Task: find the share of N replaced by O at which the lattice parameter c of Ge3N4 (P6_3/m) reaches 3.069 Å, within 0.001 Å. Calculations with PET-MAD-S 1.6+D3(BJ) in UPET answer this. At 0, 3.12, 6.25 and 12.5 % a run is possible, and at no other setting.

Starting at 12.5 % yields 3.099 Å. Already at an end of the range, the first run gave a value that is too high. That leaves settings on one side only. Next is 6.25 %, which gives 3.075 Å.

Right direction, too short a step. Moving on to 3.12 % gives 3.071 Å. Going the same way, the search continues at 0 %. Result: 3.069 Å. That is within the tolerance of the target, so the search ends.

Below, each run from the text above appears in sequence.

| share replaced (%) | c (Å) |
|---|---|
| 12.5 | 3.099 |
| 6.25 | 3.075 |
| 3.12 | 3.071 |
| 0 | 3.069 |